We want to find the biaxial strain in the (001) plane at which Si4GeSnN8 (Pm) has a volume per atom of 11.91 Å³, to within 0.03 Å³, using GFN1-xTB in tblite. The calculations can only be carried out at 0, +0.8, +1.6 and +2.4 %, so the answer has to come from among these settings.

At 0 %, the first calculation yields 11.78 Å³. Our current value is too low. Physics points the way here: stretching a crystal usually gives it more volume. Following that, we moved to +0.8 % and obtained 11.90 Å³. With that, the result sits within the tolerance of the target, and the search closes after two runs.